There are 14 crystals that contain antimony to choose from. The aim is a shear modulus of 40.75 GPa, within 0.70 GPa. Candidates are calculated one after the other with PET-MAD-S 1.6 in UPET 0.3.1. The table below gives the volume per atom of each candidate, taken from earlier calculations.

<table>
<tr><th>candidate</th><th>structure</th><th>volume per atom (Å³)</th></tr>
<tr><td>In6Sb3As2P</td><td>Cm</td><td>31.1</td></tr>
<tr><td>Ga7Sb3P4</td><td>Cm</td><td>23.6</td></tr>
<tr><td>NaSbN2</td><td>I-42d</td><td>15.6</td></tr>
<tr><td>AlGa4Sb4P</td><td>Cm</td><td>27.1</td></tr>
<tr><td>MgGeSbAs</td><td>I2_12_12_1</td><td>27.9</td></tr>
<tr><td>CuPdSnSb</td><td>P3m1</td><td>19.7</td></tr>
<tr><td>GaBSbAs</td><td>Pmm2</td><td>20.4</td></tr>
<tr><td>Al4In4SbAs3P4</td><td>R3m</td><td>25.1</td></tr>
<tr><td>Ga2InSb2As</td><td>Imm2</td><td>28.7</td></tr>
<tr><td>Al4Sb2AsP</td><td>Pm</td><td>25.3</td></tr>
<tr><td>In7Sb6As</td><td>R3m</td><td>34.0</td></tr>
<tr><td>Al3InSb2P2</td><td>Cm</td><td>26.0</td></tr>
<tr><td>Al3GaInSb5</td><td>Cm</td><td>30.4</td></tr>
<tr><td>In4SbAsP2</td><td>Cm</td><td>28.5</td></tr>
</table>

Earlier results suggest a rule that holds for crystals that contain antimony. Where the volume per atom is larger, the shear modulus is mostly lower. We follow this rule in choosing candidates.

We begin with Al3InSb2P2. The result is 32.03 GPa. The result lies below the target. We therefore turn to a crystal with a smaller volume per atom: GaBSbAs, at 20.4 Å³. Its value is 54.31 GPa. On a linear estimate, the target corresponds to a volume per atom of about 23.8 Å³. The nearest remaining candidate is Ga7Sb3P4, with a volume per atom of 23.6 Å³. It yields 40.49 GPa. The result matches the target of 40.75 GPa. This crystal is the one sought.